# Which of the sheets that contain bromine has the wanted ionisation energy

The goal is to find which of 12 sheets that contain bromine has an ionisation energy of 7.30 eV, within 0.07 eV. The ionisation energy is calculated with rev-vdW-DF2 in VASP, one candidate at a time.

Earlier calculations provide the band gap of all candidates. These values are listed below.

```
candidate           form  band gap (eV)
AuBr            4 layers           1.42
La2GeBr2        2 layers           0.42
BiBrO       single layer           2.43
Al2InTlBr8      2 layers           2.29
CdPbBr4     single layer           2.82
CdNi2Br6    single layer           0.83
Cu2ReBr6        2 layers           0.29
CoNiBr4     single layer           0.00
CrSBr           2 layers           0.34
NiSnBr6         2 layers           1.06
Ge2BrN          2 layers           0.96
PbBrF       single layer           2.98
```

The choice of candidate follows earlier results. For sheets that contain bromine, the band gap and the ionisation energy mostly rise together.

The first candidate is CdPbBr4. Its ionisation energy comes out as 6.94 eV.

The result falls short of the target. The next crystal needs a larger band gap. PbBrF fits this with 2.98 eV. Its result is 7.31 eV.

This crystal meets the target. No further candidates need to be checked.